We want to find, among 8 crystals of three elements, one whose Young's modulus is 175.3 GPa to within 5.0 GPa. Each candidate is calculated in turn with SevenNet-0 in SevenNet. The following table gives the mean nearest-neighbour distance of the candidates, as found in earlier calculations.

```
candidate,structure,mean nearest-neighbour distance (Å)
VW3Si5,Imm2,2.57
Mn2FePt,P4/mmm,2.54
Ti6AlN7,C2/m,2.08
Mg4Se3S,P-43m,2.53
Be4CdCu,F-43m,2.35
BaSbO3,R-3,2.23
GeSn2Pb,Pmm2,2.78
HfVN2,P4/mmm,2.15
```

Earlier results help here. Among crystals of three elements, those whose mean nearest-neighbour distance is larger mostly have a Young's modulus that is lower, and this guides the choice.

For BaSbO3, the first candidate, the result is 131.7 GPa. Since the result is too low, we move to Ti6AlN7, whose mean nearest-neighbour distance of 2.08 Å is smaller. Its result is 374.1 GPa. Joining the two most recent results by a straight line, the target should lie at a mean nearest-neighbour distance of roughly 2.20 Å. We therefore try HfVN2 (2.15 Å) and obtain 161.2 GPa. Here the search comes to an end without success. According to the guiding rule and the values computed so far, the wanted crystal should have a mean nearest-neighbour distance from 2.08 Å to 2.15 Å, but no untried candidate lies in that range. The nearest result was that of HfVN2, 161.2 GPa.